Calculations with PET-OMat-S in UPET are used to find the share of In replaced by Ga at which the mean nearest-neighbour distance of In2O3 (R-3c) matches 2.0009 Å, with a tolerance of 0.0090 Å. Runs were possible at 0, 25, 50, 75 and 100 % only, and the discussion below is confined to these settings.

At 75 %, the initial calculation yields a value of 1.9775 Å. As the value falls short of the target and the direction of change is not yet known, a second run is carried out at 25 %. It gives 2.0780 Å. Since the results at 25 % and 75 % bracket the target, an intermediate setting, 50 %, is chosen next. The result is 2.0003 Å. This lies within the tolerance, and the search therefore ends after three runs. Interpolation between the calculated points indicates that exactly 2.0009 Å would correspond to a setting of about 49.8 %.

For reference, the following table lists every run in the sequence in which it was performed.

| share replaced (%) | mean nearest-neighbour distance (Å) |
|---|---|
| 75 | 1.9775 |
| 25 | 2.0780 |
| 50 | 2.0003 |